### Choosing among crystals of 5 elements by their shear moduli

Problem: find a crystal among 13 crystals of 5 elements with a shear modulus of 19.67 GPa, within 4.00 GPa. Method: calculate the shear modulus with SevenNet-l3i5 in SevenNet, candidate by candidate.

For each candidate the volume per atom is already known from earlier calculations:

```
candidate               volume per atom (Å³)
Al4In4SbAs3P4 (Cm)                      25.7
Ba4ZrHf2SnO12 (I4/mmm)                  14.9
AlGaIn4Bi4P2 (C222)                     33.3
CrFeCoMo3B4 (Pm)                        10.1
Ba2SrZr2Nb2O12 (R-3m)                   14.9
Al2GaInSb2As2 (Pm)                      28.2
Zn2AlInP2S2 (R3m)                       22.1
GaInP2N4O2 (P1)                         12.8
ZrHfSi2Ge4O16 (C2/m)                    10.0
V4Co2Ni2Si3Ge (Fmm2)                    13.7
Sr2Li2SeSF2 (P4mm)                      18.7
Al2GaIn5As2P6 (Cm)                      24.9
Sc2AlGaInN5 (C2/m)                      10.9
```

Earlier results for crystals of 5 elements show that those with a larger volume per atom mostly have a lower shear modulus. This guides the choice.

Our first choice is AlGaIn4Bi4P2, and its shear modulus is 13.49 GPa.

To bring the value up, we pick a crystal whose volume per atom is smaller: Al4In4SbAs3P4, at 25.7 Å³. The result is 30.29 GPa.

From a straight line through the two latest results, we expect the target near a volume per atom of 30.5 Å³. The nearest remaining candidate is Al2GaInSb2As2, with 28.2 Å³, which gives 21.58 GPa.

With 21.58 GPa, Al2GaInSb2As2 meets the target. In all, three runs were needed.